The question considered here is which of 9 crystals that contain palladium reaches a maximum atomic spin moment of 3.10 μB to within 0.10 μB. Calculations in VASP with rSCAN address it, candidate by candidate. Prior to these calculations, the crystal structures were relaxed with PBE.

The density of states near the Fermi level of each candidate is known from earlier calculations and is listed in the following table.

| candidate | structure | DOS within 0.2 eV of the Fermi level (states/eV per atom) |
|---|---|---|
| Fe3Co2Pd | Cmmm | 0.8 |
| Ni2PdPt | P4mm | 1.0 |
| Co3Pd | P-6m2 | 0.8 |
| Co4PdPt | R-3m | 0.9 |
| Ni4PdPt | R-3m | 1.4 |
| MnFeNi3Pd3 | P4mm | 0.6 |
| Zr3CoPd2Ge3 | Amm2 | 0.5 |
| Mn2CoPd | P-6m2 | 0.3 |
| Ni2Pd | Immm | 1.3 |

For crystals that contain palladium, previous results suggest that the density of states near the Fermi level and the maximum atomic spin moment tend to move in opposite directions: those with a higher density of states near the Fermi level mostly have a smaller maximum atomic spin moment. This serves as a guide in the present search. For Ni2Pd, the first crystal considered, the maximum atomic spin moment comes out as 0.85 μB. The result is below the target, which points to a crystal with a lower density of states near the Fermi level. For Fe3Co2Pd, with a density of states near the Fermi level of 0.8 states/eV per atom, the value obtained is 3.15 μB. With this result, the crystal sought has been found, the target of 3.10 μB having been met after two runs.